# Finding a target band gap among crystals that contain indium

The question is which of 11 crystals that contain indium has a band gap of 0.4 eV, within 0.1 eV. The band gap is calculated for one candidate at a time with r2SCAN in GPAW.

Already available for all candidates is the mean atomic mass, as listed below.

```json
[
  {"candidate": "In5Ag4Sn3", "structure": "Cm", "mean atomic mass (u)": 113},
  {"candidate": "InAu3", "structure": "Pmmn", "mean atomic mass (u)": 176},
  {"candidate": "AlInCo4B4", "structure": "Cmmm", "mean atomic mass (u)": 42},
  {"candidate": "Al2GaInSb3As", "structure": "Pm", "mean atomic mass (u)": 85},
  {"candidate": "AlIn3S6", "structure": "R3", "mean atomic mass (u)": 56},
  {"candidate": "RbKLiInCl6", "structure": "F-43m", "mean atomic mass (u)": 46},
  {"candidate": "CsInCl2", "structure": "Cmcm", "mean atomic mass (u)": 80},
  {"candidate": "RbIn6Au4", "structure": "P-6m2", "mean atomic mass (u)": 142},
  {"candidate": "ScAl2InN4", "structure": "P4mm", "mean atomic mass (u)": 34},
  {"candidate": "In2O3", "structure": "Fdd2", "mean atomic mass (u)": 56},
  {"candidate": "AlGaInSb2As", "structure": "C222", "mean atomic mass (u)": 88}
]
```

For crystals that contain indium, earlier results indicate that the band gap is mostly smaller when the mean atomic mass is higher. This trend was applied when selecting candidates.

The search is started with CsInCl2. Its band gap is found to be 1.7 eV. The result is above the target. RbIn6Au4, whose mean atomic mass is higher (142 u), is calculated next, and 0.0 eV is obtained. Fitting a straight line to the last two results gives a mean atomic mass of about 127 u. So In5Ag4Sn3 is next, at 113 u. Its result is 0.0 eV. The value lies below the target, and a candidate with a lower mean atomic mass is taken: AlGaInSb2As (88 u), which gives 0.0 eV. Since the value is too low, a lower mean atomic mass is looked for. Al2GaInSb3As (85 u) is chosen and gives 0.4 eV. The target of 0.4 eV is met within the tolerance, so this crystal is the one that was looked for.